# Screening crystals of space group C222 for a given Young's modulus

A Young's modulus of 348.03 GPa, within 10.00 GPa, is the target. The 8 candidates are crystals of space group C222, and each is calculated individually with PBEsol in VASP.

The candidates are listed below together with their volume per atom. Each value is taken from earlier calculations.

```
candidate   volume per atom (Å³)
WSi2O6                     15.26
Ti2NbGe6                   15.59
Ti2TaGe6                   15.56
Ti2VGe6                    15.04
Al2Ga4P3N3                 15.02
NbV2Si6                    13.16
Ta2MoSi6                   13.98
Al4GaInAs6                 23.67
```

Earlier results for crystals of space group C222 point to a relation between volume per atom and Young's modulus. A larger volume per atom mostly comes with a lower Young's modulus. The search is guided by this relation. The first candidate, Ti2NbGe6, gives 258.77 GPa. Being below the target, this calls for a candidate with a smaller volume per atom. NbV2Si6, at 13.16 Å³, gives 354.78 GPa. NbV2Si6 meets the target of 348.03 GPa with 354.78 GPa. The search ends after two runs.